Finding the biaxial strain in the (0001) plane at which Zn2TeS (R3m) reaches a chosen volume per atom

This part asks at which biaxial strain in the (0001) plane the volume per atom of Zn2TeS (R3m) comes to 24.858 Å³, with a tolerance of 0.030 Å³. To answer this, calculations were run with Stillinger-Weber in LAMMPS. No settings other than 0, +0.75, +1.5 and +2.25 % can be used in the calculations.

Starting at 0 %, the calculated value is 24.276 Å³.

Because stretching a crystal usually gives it more volume, and the value at this point is too low, it makes sense to move to +0.75 %. This run gave 24.473 Å³.

From the last two runs, a straight line would reach the target near +2.22 %. Since the nearest available setting is +2.25 %, the next run uses it and gives 24.878 Å³.

This result is close enough to the target of 24.858 Å³, and the search stops after three runs.